Selection of films that contain arsenic by electron affinity

The objective is to find, among 14 films that contain arsenic, a crystal whose electron affinity is 4.71 eV within 0.07 eV. Each candidate is calculated separately with PBEsol in Quantum ESPRESSO.

For each candidate, the band gap is already known from previous calculations and is listed below.

```
candidate          crystal structure                    film  band gap (eV)
GaIn2AsP2(11-20)                P3m1                   8.2 Å           1.16
BaSrZnAs2(11-20)                P3m1                   8.7 Å           0.87
Ga3SbAsP(010)                     Cm                   4.1 Å           1.41
GaInSbAs(11-20)                  R3m                   4.3 Å           1.20
GaIn4As2P3(11-20)                R3m                   6.2 Å           0.46
NaBeAs(11-20)               P6_3/mmc                   7.6 Å           1.58
Ga2InAs2P(11-20)                P3m1                   4.0 Å           1.65
Al2GaAs2P(11-20)                P3m1                   7.9 Å           1.05
GaIn2As2P(11-20)                P3m1                   6.2 Å           0.37
In3As2P(110)                       –  13 Å, P at the surface           0.55
Al5As2P3(11-20)                  R3m                   7.9 Å           1.15
Ca3AsN(001)                     Pnma                  10.0 Å           0.46
GaIn4As5(11-20)                  R3m                   6.4 Å           0.35
Ga5SbAs2P2(100)                I-4m2                   8.0 Å           0.55
```

Previous results for films that contain arsenic suggest that a larger band gap is mostly accompanied by a smaller electron affinity. The next candidate is chosen on this basis. Starting with BaSrZnAs2(11-20), the calculation yields an electron affinity of 2.86 eV. The result lies below the target, so GaIn2As2P(11-20) is taken next because of its smaller band gap of 0.37 eV. It gives 4.67 eV. The search is therefore complete, with this crystal as the result after two runs.